This study searches for the biaxial strain in the (100) plane that brings the density of HfCoNiSi2 (I-4m2) to 9.06 g/cm³, to within 0.01 g/cm³, using PBEsol calculations in the unnamed code. Only the settings -1.5, -0.75, 0, +0.75 and +1.5 % were available for the runs.

The first run, at 0 %, gives 8.93 g/cm³.

At this point the result is too low. It is known that stretching a crystal usually lowers its density. This points the search toward −0.75 %, where the value is 8.99 g/cm³.

From the last two runs, a linear estimate puts the target at about −1.62 %. The closest setting available is −1.5 %, and there the result is 9.06 g/cm³.

Since this falls within the tolerance, the search is finished.

The runs discussed above are summarized below, listed in the sequence in which they were made.

| strain (%) | density (g/cm³) |
|---|---|
| 0 | 8.93 |
| −0.75 | 8.99 |
| −1.5 | 9.06 |